The biaxial strain in the (111) plane needed for a chosen mean nearest-neighbour distance in MgO (rock salt)

The question is at which biaxial strain in the (111) plane the mean nearest-neighbour distance of MgO (rock salt) reaches 2.1492 Å, within 0.0020 Å. We answer it with PBE calculations in SIESTA. The available runs are at -1.6, -0.8, 0, +0.8 and +1.6 % only.

The first run, at 0 %, gives 2.1383 Å. The current value is too low, and stretching a crystal usually moves its atoms apart. So the next run uses +1.6 %. The result is 2.1580 Å. Drawing a line through the last two points puts the target near +0.89 %. We take +0.8 %, the closest option, and get 2.1482 Å. That lands within the tolerance around the target 2.1492 Å, and we stop.